Adjustment of biaxial strain in the (001) plane to obtain a prescribed density for Si2Ge3Sn (Cc)

The target is a density of 4.69 g/cm³ for Si2Ge3Sn (Cc), with an accepted deviation of 0.01 g/cm³. The required biaxial strain in the (001) plane is found from a series of r2SCAN calculations in VASP 6.6.1. Calculations can be performed only at -1.5, -0.75, 0, +0.75 and +1.5 %.

The initial setting is 0 %, for which the calculation gives 4.64 g/cm³.
The value obtained so far is too low. Since stretching a crystal usually lowers its density, the next run is made with −1.5 %, which gives 4.75 g/cm³.
A linear estimate places the target at about −0.68 %. Since −0.75 % is the nearest setting available, the next run is made there, with a result of 4.69 g/cm³.
This is within the tolerance around the target of 4.69 g/cm³, and the search is ended after three runs.